At which strain along [111] under uniaxial stress does the transverse strain of CsPbBr3 (cubic perovskite) reach -0.6 %, within 0.1 %? To answer this, we ran PW91 calculations in GPAW. The available runs cover -1.6, -0.8, +0.8 and +1.6 %, and nothing in between or beyond.

At +0.8 %, the first result is -0.3 %. The value so far is too high. Since a crystal that is stretched in one direction usually shrinks across it, the next setting to try is +1.6 %, which gives -0.6 %. That result is within the tolerance, which ends the search.